Calculations with PBEsol in VASP 6.6.1 serve to find the share of Rh replaced by Au at which the entropy at 298 K of MgRh (CsCl type) equals 30.63 J/(K·mol of atoms) within 0.30 J/(K·mol of atoms). No settings other than 0, 25, 50 and 100 % were accessible to the calculations.

The first run, at 100 %, gives 40.17 J/(K·mol of atoms). The value from the first run, made at an extreme setting, exceeds the target. With the search thus confined to one side, 50 % follows and gives 32.65 J/(K·mol of atoms). A linear estimate from the last two runs puts the target near 37 %. The closest setting available is 25 %, which gives 30.43 J/(K·mol of atoms). This lies within the tolerance, and the search ends after three runs.